On the biaxial strain in the (100) plane required for a chosen volume per atom in Cu2ZnSnS4 (I-42m)

For Cu2ZnSnS4 (I-42m), we seek the biaxial strain in the (100) plane that yields a volume per atom of 20.514 Å³ to within 0.010 Å³, by means of MACE-MPA-0 calculations in MACE. No settings other than 0, +0.8, +1.6 and +2.4 % were included in the calculations.

An initial run at 0 % yields 20.410 Å³. The result to date is too low. It is established that stretching a crystal usually gives it more volume, so the search continues with +1.6 %, for which a value of 20.611 Å³ is obtained. From a linear estimate through the last two points, the target should lie at roughly +0.83 %. At +0.8 %, the closest available setting, we obtain 20.513 Å³. This value meets the target within the tolerance, and no further calculations are required.